### Searching crystals that contain fluorine for a target band gap

Among 9 crystals that contain fluorine, one is sought whose band gap is 12.786 eV within 0.200 eV. Calculations with G0W0@PBEsol in VASP are run on one candidate after another. The crystal structures were relaxed beforehand with PBE.

The mean atomic mass of each candidate is known in advance and listed here.

<table>
<tr><th>candidate</th><th>mean atomic mass (u)</th></tr>
<tr><td>BaZnPF (P4/nmm)</td><td>63</td></tr>
<tr><td>BeF2 (P3_121)</td><td>16</td></tr>
<tr><td>KTiTlF6 (P3m1)</td><td>45</td></tr>
<tr><td>AlF3 (R-3c)</td><td>21</td></tr>
<tr><td>CaCdF4 (P4/mmm)</td><td>38</td></tr>
<tr><td>NaBF4 (Cmcm)</td><td>18</td></tr>
<tr><td>BaPbF4 (R-3m)</td><td>70</td></tr>
<tr><td>NaF (CsCl type)</td><td>21</td></tr>
<tr><td>AlGaF6 (R-3)</td><td>26</td></tr>
</table>

We can use a trend seen before in crystals that contain fluorine: a higher mean atomic mass mostly comes with a smaller band gap. It points to the next candidate. We start with BaPbF4 and get 7.015 eV. The last result sits below the target. Next comes KTiTlF6, with its lower mean atomic mass of 45 u, and it gives 7.521 eV. The value falls short, so we pick BeF2, with a lower mean atomic mass of 16 u. Its result is 12.823 eV. Found it after three runs. The search ends.